## Lattice parameter c of OsAsP (Pmn2_1) as a function of pressure

The target is a lattice parameter c of 6.0422 Å for OsAsP (Pmn2_1), with a tolerance of 0.0030 Å. The setting varied is pressure, and each point is calculated with PBE in VASP 6.6.1. Calculations are available only at 0, 2, 4, 6 and 8 GPa.

Starting from 8 GPa gives 6.0270 Å.
The value so far is too low. Since pressure usually shortens the lattice parameters, the next run uses 6 GPa, which gives 6.0424 Å.
That matches the target of 6.0422 Å within the tolerance, and the search stops here.
The interpolated setting for exactly 6.0422 Å is about 6.03 GPa.